## Setting the mean nearest-neighbour distance of AlBN2 (P3m1) by share of N replaced by P

Target: a mean nearest-neighbour distance of 1.7783 Å, within 0.0200 Å, for AlBN2 (P3m1). Setting varied: share of N replaced by P. Method: PET-OMat-S in UPET 0.3.1. Calculations are available only at 0, 25, 50, 75 and 100 %.

Run one, at 25 %: 1.7135 Å. Below the target, and with one run the way to go is unclear. The run at 0 % gives 1.6492 Å. By a linear estimate the target lies at about 50 %. The run at 50 %, the nearest setting, gives 1.7817 Å. This matches the target within the tolerance. The search ends here, after three runs.